**Determination of the pressure at which Ge2TeS (P4/mmm) attains a specified lattice parameter c**

The lattice parameter c of Ge2TeS (P4/mmm) is to be brought to 5.5826 Å, within 0.0090 Å, by adjusting the pressure. Each run is a PBE calculation in GPAW. The settings open to calculation are restricted to 0, 1.5, 3 and 6 GPa.

The initial run is made at 3 GPa and gives 5.6608 Å. The last value was too high, and pressure usually shortens the lattice parameters. Accordingly, 6 GPa is tried next and yields 5.5834 Å. The result meets the target within the tolerance, and the search stops here, after two runs.